The search covers 13 crystals of space group P3m1. Sought: a minimum direct gap of 0.71 eV within 0.10 eV, calculated with PBE+D3(BJ) in VASP 6.6.1, one candidate per run. Structures: relaxed with PBE before these calculations. The table gives the known mean atomic mass of each candidate.

| candidate | mean atomic mass (u) |
|---|---|
| AlGa2As3 | 65.2 |
| AlGaIn2N4 | 47.8 |
| Al2AsP | 40.0 |
| ZnHgSeS | 94.3 |
| MgS | 28.2 |
| MgCdSe2 | 73.7 |
| ZnCd2PbSe4 | 101.7 |
| Ga3As2P | 65.0 |
| Al2InP3 | 43.6 |
| SiC | 20.0 |
| Zn3Cd3Te4Se2 | 100.1 |
| Zn4SeS3 | 54.6 |
| MgCdS2 | 50.2 |

The choice of candidate relies on earlier results for crystals of space group P3m1, in which a higher mean atomic mass mostly came with a smaller minimum direct gap.

First run on Al2InP3: 1.75 eV. The result is too high. The next candidate is MgCdSe2, with a higher mean atomic mass of 73.7 u. It gives 1.31 eV. Since the value is above the target, ZnHgSeS follows, with its higher mean atomic mass of 94.3 u. It gives 0.19 eV. Search ended without a match after three runs. From the results so far and the search rule, the wanted crystal should have a mean atomic mass between 73.7 u and 94.3 u, but no untried candidate falls in that range. Closest result: ZnHgSeS, at 0.19 eV.